Searching crystals that contain aluminium for a target cohesive energy

There are 11 crystals that contain aluminium to choose from. We want a cohesive energy of 4.7 eV/atom, with a tolerance of 0.1 eV/atom. VASP computes one candidate at a time with RPA@HF. The geometry of each crystal was first relaxed with r2SCAN.

The table below lists the known mean atomic mass of each candidate.

| candidate | mean atomic mass (u) |
|---|---|
| InAlN2 (P-4m2) | 42.5 |
| AlCuO2 (R-3m) | 30.6 |
| AlInBP3 (Cm) | 40.9 |
| AlCuS2 (R-3m) | 38.7 |
| LiAlO2 (I-42d) | 16.5 |
| AlSb (wurtzite) | 74.4 |
| AlInAsP (P3m1) | 61.9 |
| AlAgSe2 (P-4m2) | 73.2 |
| AlP (wurtzite) | 29.0 |
| AlPSe2S2 (C2) | 46.7 |
| BeAl2SiP4 (I-42m) | 26.9 |

Among crystals that contain aluminium, a higher mean atomic mass mostly goes with a lower cohesive energy. Earlier results show this. We use it to pick the next candidate. The first calculation is for AlCuS2. It yields 3.8 eV/atom. This is too low. So a crystal with a lower mean atomic mass comes next. That is BeAl2SiP4, with a mean atomic mass of 26.9 u. It gives 3.9 eV/atom. The result lies below the target. So we move to a lower mean atomic mass. LiAlO2, with 16.5 u, gives 5.4 eV/atom. The search ends without a match. The results so far and the search rule place the wanted crystal at a mean atomic mass between 16.5 u and 26.9 u. None of the untried candidates lies in that range. The closest result is that of LiAlO2, at 5.4 eV/atom.